**Which biaxial strain in the (10-10) plane gives Mg6SeS5 (P3m1) the wanted mean nearest-neighbour distance**

Target: a mean nearest-neighbour distance of 2.4547 Å, within 0.0020 Å, for Mg6SeS5 (P3m1). Setting varied: biaxial strain in the (10-10) plane. Method: PBEsol in VASP 6.6.1. Calculations are available only at -2, -1, 0, +1 and +2 %.

The search starts at +2 %, which gives 2.4687 Å. The current value is too high, and stretching a crystal usually moves its atoms apart. This points to +1 % as the next setting. It gives 2.4633 Å. By a linear estimate the target lies at about -0.6 %. The run at -1 %, the nearest setting, gives 2.4450 Å. The linear estimate from the last two runs is about +0.1 %. The closest setting available is 0 %, which gives 2.4543 Å. The result lies close enough to 2.4547 Å, within the tolerance, and the search is complete.